For MgSnN2 (P3m1), the lattice parameter c should reach 5.3747 Å, within 0.0100 Å. The task is to find the pressure at which this happens. Each run is a MACE-MPA-0 calculation in MACE 0.3.16. The set of possible settings is 0, 4, 8, 12 and 16 GPa, and no others can be run.

I started at 0 GPa. This gives 5.5751 Å.

So far the result is too high. Since pressure usually shortens the lattice parameters, the next setting should be 4 GPa. The run with 4 GPa gives 5.5004 Å.

A linear estimate from the last two runs puts the target near 10.7 GPa. The closest setting I can use is 12 GPa. The result there is 5.3771 Å.

This result is within the tolerance of the target. The search ends here.